Finding the biaxial strain in the (0001) plane at which GaN (wurtzite) reaches a target volume per atom

The task is to bring the volume per atom of GaN (wurtzite) to 12.09 Å³, within 0.03 Å³, by changing the biaxial strain in the (0001) plane. Each run is a PBE calculation in CP2K. The choice is limited to 0, +1, +2 and +3 %. A run at a setting in between is not possible.

At 0 %, the first run gives 11.90 Å³.

The last run gives a value that is too low. The next setting follows from the fact that stretching a crystal usually gives it more volume. It is +2 %, and it gives 12.28 Å³.

By a straight line through the last two runs, the target lies near +1.0 %. The nearest setting is +1 %. It yields 12.09 Å³.

This meets the target. The search is over after three runs.